Finding the biaxial strain in the plane normal to [110] that gives Sn (diamond) a target volume per atom

The task is to find the biaxial strain in the plane normal to [110] that puts the volume per atom of Sn (diamond) at 38.0 Å³, with a tolerance of 0.2 Å³. We calculate with r2SCAN, using the unnamed code. The available settings are -4.41, -2.05, 0, +0.2, +0.92, +1.04 and +4.93 %. There are no runs at any other setting.

The first run is at 0 % and gives 35.4 Å³.

The value so far is too low. Since stretching a crystal usually gives it more volume, the next setting to try is +0.2 %, on the side that this points to. It gives 35.5 Å³.

On a straight line through the last two results, the target sits at about +5.20 %. At +4.93 %, the nearest setting, we get 38.0 Å³.

That is close enough to 38.0 Å³, within the tolerance, so the search ends after three runs.